The task is to find the biaxial strain in the (001) plane at which the band gap of ZrHfSi2Ge4O16 (C2/m) reaches 1.89 eV, within 0.01 eV. PBE calculations in GPAW provide the answer. The structures are relaxed with PBEsol first and then used as they are. The setup permits calculations at -2.25, -1.5, -0.75 and 0 % and at no other settings.

We start at -2.25 % and obtain 1.95 eV.

The search opens at the extreme end of the range, and the result there is too high. That leaves settings on one side only. We run -0.75 % next and obtain 1.83 eV.

The linear estimate from the last two runs puts the target near -1.50 %. We run the closest setting, -1.5 %, and get 1.89 eV.

That meets the target of 1.89 eV within the tolerance, and the search stops.